# Finding the biaxial strain in the (0001) plane that gives CuSn (NiAs type) a chosen volume per atom

This section describes a search for the biaxial strain in the (0001) plane that brings the volume per atom of CuSn (NiAs type) to 18.656 Å³, within a tolerance of 0.060 Å³. All runs used PBEsol in the unnamed plane-wave code. Only the settings -2.4, -1.2, 0, +1.2 and +2.4 % are accessible in these calculations.

A first run at -1.2 % gives 17.990 Å³. Our value is too low. We know that stretching a crystal usually gives it more volume, so the next setting to try is +1.2 %, and it yields 18.616 Å³. This is within the tolerance, so the search is complete.